## Matching a desired degree of spin polarisation near the Fermi level within a set of crystals that contain samarium

Among 15 crystals that contain samarium, one with a degree of spin polarisation near the Fermi level of 87 % (tolerance 1 %) is sought. Candidates are calculated one after the other with PBEsol in FLEUR. For all candidates, the mean atomic mass is known in advance. The values are as follows.

| candidate | structure | mean atomic mass (u) |
|---|---|---|
| SmSbTe | P4/nmm | 133.2 |
| Sm2TeS2 | P-3m1 | 98.5 |
| Sm2CuO4 | I4/mmm | 61.2 |
| KSmO2 | P6_3/mmc | 55.4 |
| SmCd | CsCl type | 131.4 |
| LaSm | P4/mmm | 144.6 |
| SmBiTe | P4/nmm | 162.3 |
| SmIn5Rh | P4/mmm | 118.2 |
| SmMn2Si2 | I4/mmm | 63.3 |
| LiSmO2 | P6_3/mmc | 47.3 |
| SmCo2Ge2 | I4/mmm | 82.7 |
| NaSmO2 | P6_3/mmc | 51.3 |
| SmPTe | P4/nmm | 103.0 |
| SmAgO2 | P6_3/mmc | 72.6 |
| SmRu3Si2 | P6/mmm | 85.0 |

The choice of candidates is guided by earlier results for crystals that contain samarium, in which a higher mean atomic mass mostly came with a lower degree of spin polarisation near the Fermi level.

1. The search begins with SmBiTe. Its calculated degree of spin polarisation near the Fermi level is 83 %.
2. This is too low, so a crystal with a lower mean atomic mass is next: LaSm, whose mean atomic mass is 144.6 u. It gives 71 %.
3. Contrary to the rule of thumb, LaSm lies further from the target than before. So the mean atomic mass does not decide alone, and we go on. To bring the value up, we go to a lower mean atomic mass. The candidate Sm2TeS2, at 98.5 u, gives 98 %.
4. Following a straight line through the last two results, the target should lie near a mean atomic mass of 117.3 u. The closest remaining candidate, SmIn5Rh at 118.2 u, gives 81 %.
5. A straight line through the last two results places the target at a mean atomic mass of about 111.2 u. The closest remaining candidate is SmPTe (103.0 u), which gives 86 %.

This crystal therefore meets the requirement, which completes the search.